The aim is to find the pressure at which the density of LaYMgO4 (I4mm) reaches 6.16 g/cm³, within 0.01 g/cm³. This is determined by calculations with WC in Quantum ESPRESSO 7.5. The runs are restricted to the settings 0, 2, 4 and 6 GPa.

The first setting tested was 0 GPa, giving 5.94 g/cm³. Because pressure raises the density, a result that is too low indicates on which side the next setting lies. 4 GPa was therefore run, giving 6.09 g/cm³.

A straight line through the last two runs reaches the target at about 5.9 GPa. The nearest available setting, 6 GPa, gave 6.16 g/cm³. This lies within the tolerance, and the search was completed.